Tuning the density of states near the Fermi level of ZrC (rock salt) through the share of C replaced by N

The aim of this part of the work was to locate the share of C replaced by N for which the density of states near the Fermi level of ZrC (rock salt) equals 0.198 states/eV per atom within a tolerance of 0.008 states/eV per atom. The calculations were carried out with PBEsol in VASP. Since runs are possible only at 0, 25, 50, 75 and 100 %, the answer is restricted to these values.

Starting at 100 %, we obtain 0.327 states/eV per atom.
With the first run at the edge of the range giving too high a value, the search could continue in one direction only, and the run at 50 % then gave 0.255 states/eV per atom.
A straight line through the last two results reaches the target at about 10 %. The nearest available setting is 0 %, which gives 0.159 states/eV per atom.
From a linear estimate through the previous two runs, the target should lie at about 20 %. The closest setting that can be used is 25 %, and it gives 0.201 states/eV per atom.
This value lies within the tolerance, so the search was complete after four runs.